At what strain along [110] under uniaxial stress does ScAlGaN3 (I4mm) attain a mean nearest-neighbour distance of 2.060 Å, to within 0.002 Å? Calculations with MACE-MPA-0 in MACE are used to answer this. Within this study, a crystal can be evaluated at -3, -1.5, 0, +1.5 and +3 % only.

The initial setting is 0 %. This gives 2.040 Å. The result lies below the target. To establish which way to proceed, the calculation is repeated at -1.5 %, with the result 2.051 Å. The last two results, joined by a straight line, point to about -2.7 %. Calculation at the nearest available setting, -3 %, returns 2.059 Å. This value satisfies the tolerance, and the search therefore ends.